Searching crystals that contain palladium for a target density

Our goal is a density of 12.83 g/cm³, within 0.20 g/cm³, among 12 crystals that contain palladium. We run r2SCAN in VASP on one candidate at a time. For every candidate, the mean atomic mass is known beforehand and listed here.

```
candidate	mean atomic mass (u)
NiPd2PtSi4 (Pm)	72.4
InPd3 (I4/mmm)	108.5
PdIr (P4/mmm)	149.3
Ni5Pd3Si2Ge2 (P3m1)	67.8
LaPd2As2 (I4/mmm)	100.3
Sr2Pd3Pt (R-3m)	114.9
InPd3 (Cu3Au type)	108.5
Ni2PdSi6 (I4/mmm)	43.6
AlPd6BBi (P-6)	98.4
Cd3Ag2Au3Pd4 (P-3m1)	130.8
NiPdSi (P-62m)	64.4
ScPd (CsCl type)	75.7
```

For crystals that contain palladium, earlier results suggest that the mean atomic mass and the density rise together: a higher mean atomic mass mostly means a higher density. The choice of candidate follows this rule.

1. First we calculate NiPdSi and get 8.59 g/cm³.
2. Too low. We pick InPd3 (I4/mmm), whose mean atomic mass is higher at 108.5 u, and obtain 11.22 g/cm³.
3. Fitting a straight line to the last two results gives a mean atomic mass of about 135.5 u. The best match left is Cd3Ag2Au3Pd4 (130.8 u), which comes out at 12.70 g/cm³.

This is the one we were looking for, found after three runs.